This section searches 13 crystals that contain selenium for a maximum zone-centre phonon frequency without LO shift of 179 cm⁻¹ ± 6 cm⁻¹. Calculations use PET-OMAD-S in UPET, one candidate at a time. For each candidate, the mean nearest-neighbour distance from earlier calculations is listed below.

| candidate | structure | mean nearest-neighbour distance (Å) |
|---|---|---|
| CdPb2TeSe2 | Immm | 2.9564 |
| NaPdPSe4 | I4/mcm | 2.3904 |
| CsAu3Se2 | P-3m1 | 2.6525 |
| NbSbSe4 | Cmmm | 2.5929 |
| ZnPb2SeS2 | I-4m2 | 2.6092 |
| Cd5Te4Se | I4/mmm | 2.8999 |
| Ge8TeSe7 | C2/m | 2.7838 |
| GePbTeSe | R3m | 2.9181 |
| CdHg2Se2S | Cmc2_1 | 2.5695 |
| Pb2SeS | R-3m | 2.9820 |
| Cd2SnPb2Se5 | R3m | 2.9158 |
| WSe3 | P-1 | 2.4496 |
| Hg3Pb3TeSe2S3 | P31m | 2.6780 |

Among crystals that contain selenium, a larger mean nearest-neighbour distance has mostly gone with a lower maximum zone-centre phonon frequency without LO shift in earlier results, and the search uses this.

For NbSbSe4, the first candidate, the calculation gives 225 cm⁻¹.

The result exceeds the target. The next choice, Hg3Pb3TeSe2S3, has a larger mean nearest-neighbour distance of 2.6780 Å and gives 283 cm⁻¹.

Hg3Pb3TeSe2S3 does not follow the rule of thumb: its result lies further from the target. Mean nearest-neighbour distance alone does not determine the outcome. Since the value is above the target, GePbTeSe is chosen for its larger mean nearest-neighbour distance (2.9181 Å). Result: 153 cm⁻¹.

Linear estimate from the last two results: mean nearest-neighbour distance ≈ 2.8701 Å. Nearest remaining candidate: Cd5Te4Se (2.8999 Å), result 145 cm⁻¹.

For Cd5Te4Se, the deviation from the target increased despite the trend in mean nearest-neighbour distance. The rule of thumb does not hold in every case. Since the value is below the target, Ge8TeSe7 is chosen for its smaller mean nearest-neighbour distance (2.7838 Å). Result: 178 cm⁻¹.

Search complete: this crystal meets 179 cm⁻¹.